Calculations at the revPBE level in Quantum ESPRESSO were used to locate the biaxial strain in the (0001) plane at which TiSiO4 (P6_3mc) attains a minimum direct gap of 4.112 eV, to within 0.004 eV. The crystal structures used in these calculations had previously been relaxed at the PBEsol level. Runs can be carried out only at -0.5, 0, +0.5 and +1 %, with no intermediate settings.

At +1 %, the initial run returns 4.083 eV. With the first run placed at one end of the range of settings and its result too low, all remaining candidates lie on a single side. Among them, 0 % comes next, and it gives 4.144 eV. From a straight line through the last two points, the target should lie at roughly +0.52 %. The run at +0.5 %, the nearest setting available, yields 4.115 eV. With this result inside the tolerance, the search stops, having taken three runs in total.